Here we search for the shear strain between [1-100] and [0001] that gives Al4AsP3 (R3m) a minimum direct gap of 2.180 eV, with a tolerance of 0.020 eV, by running r2SCAN+D3(BJ) calculations in VASP 6.6.1. Runs are available at 0, +2.25, +4.5 and +6.75 % and at no other settings.

To begin, we try 0 %. The result is 2.601 eV.

The value from the first run, made at the end of the range, is too high. The remaining settings all lie on one side, so +4.5 % comes next. It yields 2.343 eV.

Drawing a straight line through the last two results, we expect the target near +7.3 %. We run at +6.75 %, the closest setting we can use, and get 2.180 eV.

This lies within the tolerance, so we are done.